## Finding the strain along [11-20] under uniaxial stress at which ZnO (wurtzite) reaches a chosen uniaxial stress

We want to know the strain along [11-20] under uniaxial stress for which the uniaxial stress of ZnO (wurtzite) comes to -1.94 GPa within 0.20 GPa. Calculations with PET-OMat-S+D3(BJ), carried out in UPET 0.3.1, will tell us. Only -1.5, -0.75, +0.75 and +1.5 % are available as settings for the runs, and any answer must be chosen from among them.

The first calculation, at +0.75 %, yields 0.88 GPa. Our current result is too high, and we know that more stretching needs more tensile stress. This tells us which side of the range to search, and the next run, with -1.5 %, gives -1.83 GPa. This result is within the tolerance, which completes the search.